Finding the share of Sb replaced by As that gives AlGa4Sb5 (Imm2) a chosen volume per atom

The question: at which share of Sb replaced by As does the volume per atom of AlGa4Sb5 (Imm2) reach 24.1 Å³, within 0.3 Å³? Calculations with optB88-vdW in CP2K answer it. Only the settings 0, 40, 60, 80 and 100 % are open to us.

The starting point is 60 %. There the value is 26.5 Å³. Too high so far. We cannot yet tell which way to move. The second run, at 40 %, yields 27.8 Å³. The last two runs define a straight line. That line hits the target at roughly 97 %. The run at 100 %, the nearest setting, gives 24.0 Å³. This meets the target within the tolerance. The search took three runs.